**Candidate search for a specified refractive index among crystals that contain cadmium**

Among 9 crystals that contain cadmium, a crystal with a refractive index of 2.335, within 0.020, was sought. Candidates were calculated one after another using r2SCAN+D3(BJ) in the unnamed code. For each candidate, band gap was available from earlier calculations and is shown here.

| candidate | structure | band gap (eV) |
|---|---|---|
| CdCl2 | R-3m | 4.2 |
| CdS | P6_3mc | 1.6 |
| Mg3CdTe4 | Pm | 2.4 |
| MgZnCd2Te4 | I-4 | 1.8 |
| CdP2 | Pna2_1 | 1.6 |
| CdTiO3 | R3c | 3.1 |
| Mg4CdSe4S | Imm2 | 2.8 |
| Mg2ZnCdTe4 | Pm | 2.1 |
| CdCN2 | R-3m | 2.8 |

In earlier results for crystals that contain cadmium, a lower refractive index was mostly found where the band gap was larger. This trend guided the search. Starting with MgZnCd2Te4, the result was 2.608. Being too high, the value called for a crystal with a larger band gap. Mg3CdTe4, at 2.4 eV, was chosen and gave 2.336. This crystal was within the tolerance of the target, and the search ended after two runs.